### Target density in crystals that contain antimony: a candidate search

The search is for a crystal among 10 crystals that contain antimony whose density is 5.837 g/cm³ within 0.060 g/cm³. Calculations with MACE-MPA-0+D3(BJ) in MACE are done for one candidate at a time. For each candidate, the mean atomic mass is already available:

| candidate | structure | mean atomic mass (u) |
|---|---|---|
| BiSbS3 | C2/m | 85 |
| Al7Sb3As4 | R3m | 61 |
| In3Sb3SeS8 | Cm | 70 |
| ScSb3Te5S | R3m | 108 |
| CaSb2O6 | P-31m | 42 |
| BiSb3Te6 | R3m | 134 |
| Al2Ga2Sb3P | Pm | 74 |
| GeSb2O5 | Cmc2_1 | 50 |
| BiSb3S6 | Cm | 77 |
| Li4NbBi2SbO12 | Imm2 | 43 |

Earlier results for crystals that contain antimony indicate that those with a higher mean atomic mass mostly have a higher density, and the choice was guided by this. A first calculation for In3Sb3SeS8 yields 5.025 g/cm³. As the result is below the target, ScSb3Te5S was chosen next for its higher mean atomic mass (108 u). This gives 6.152 g/cm³. This is too high, so a crystal with a lower mean atomic mass is taken next: BiSbS3, with a mean atomic mass of 85 u. It gives 5.807 g/cm³. The result lies within tolerance, so this is the crystal being searched for.